The goal is to find the pressure at which the lattice parameter a for LaLuAl2O6 (I-42m) comes to 5.245 Å, within 0.003 Å. I ran PBE calculations in VASP 6.6.1 at several settings. For reference, the setup only allows runs at 0, 1.5, 3 and 6 GPa.

At 3 GPa, the first calculation comes out at 5.274 Å. The current value is too high, and pressure usually shortens the lattice parameters. That makes 6 GPa the sensible next step. It gave 5.245 Å. That sits within the tolerance of the target, so no further runs are needed. Total: two runs.